Calculations with PBE in VASP 6.6.1 determine at which thickness of a film with (11-20) faces the minimum direct gap of Mg2Cd2TeSe3 (P3m1) comes to 1.69 eV within 0.04 eV. The available settings are limited to 4.4, 6.6, 8.8 and 11 Å.

The search begins at 4.4 Å, which gives 2.49 eV. Because the first run already sits at the end of the available range and its result is too high, the search continues on the one remaining side with 8.8 Å, which yields 1.89 eV. The direction is right but the step too small, so the next run uses 11 Å and gives 1.71 eV. This satisfies the tolerance, and the search concludes.

The table that follows gives each run described above, in chronological order.

\begin{tabular}{lr}
\hline
thickness (Å) & minimum direct gap (eV) \\
\hline
4.4 & 2.49 \\
8.8 & 1.89 \\
11 & 1.71 \\
\hline
\end{tabular}